For Al2Ga6Te3Se3S2 (Pm), we want the pressure that gives a minimum direct gap of 0.978 eV within 0.020 eV. Calculations with r2SCAN+D3(BJ) in GPAW 26.7.0 settle this. We can run the calculations at 0, 1.5, 3, 4.5 and 6 GPa, and at no other settings.

The search begins with a run at 6 GPa, which gives 0.912 eV. An extreme setting was used first, and the result was too low. The remaining candidates all lie on one side of it. Next is 3 GPa, with a result of 1.051 eV. A straight line through the last two runs reaches the target at about 4.6 GPa. The nearest available setting is 4.5 GPa, which gives 0.971 eV. The result lies within the tolerance, and the search is done after three runs.